Screening crystals of space group C2 for a target formation energy

Which of 11 crystals of space group C2 has a formation energy of -0.551 eV/atom, within 0.070 eV/atom? The formation energy is calculated for one candidate at a time with r2SCAN in VASP 6.6.1. Earlier calculations give the following values of volume per atom for the candidates.

| candidate | volume per atom (Å³) |
|---|---|
| Sc2In2N3F3 | 13.6 |
| CaMgHN | 13.1 |
| Ti2TaNbV2N6 | 9.7 |
| Zn4Ge2SnPbAs8 | 24.2 |
| Al2Ag2SO3 | 14.5 |
| Hf5TiMo2N4 | 14.3 |
| Mg3BeGe4P8 | 20.9 |
| LuYGe2O7 | 13.9 |
| Si2SnCO8 | 12.0 |
| Sc3Al2InN6 | 10.6 |
| CaAlInTe2S2 | 31.2 |

Guiding the choice is a trend seen in earlier results for crystals of space group C2: a larger volume per atom mostly goes with a higher formation energy. The first candidate is Si2SnCO8, with a formation energy of -2.084 eV/atom. The next candidate, Zn4Ge2SnPbAs8, has a larger volume per atom (24.2 Å³), as the last result was too low. It gives -0.204 eV/atom. From a linear estimate through the last two results, the target lies near a volume per atom of 21.9 Å³. The closest remaining candidate is Mg3BeGe4P8, at 20.9 Å³, which gives -0.344 eV/atom. According to a straight line through the last two results, the target corresponds to a volume per atom near 16.0 Å³. Al2Ag2SO3, whose volume per atom of 14.5 Å³ is closest among those left, yields -1.847 eV/atom. In total, four runs were made. The results of those runs and the rule used to choose candidates suggest that the wanted crystal should have a volume per atom from 14.5 Å³ to 20.9 Å³. No candidate left untried lies in that range. The closest result was -0.344 eV/atom, for Mg3BeGe4P8.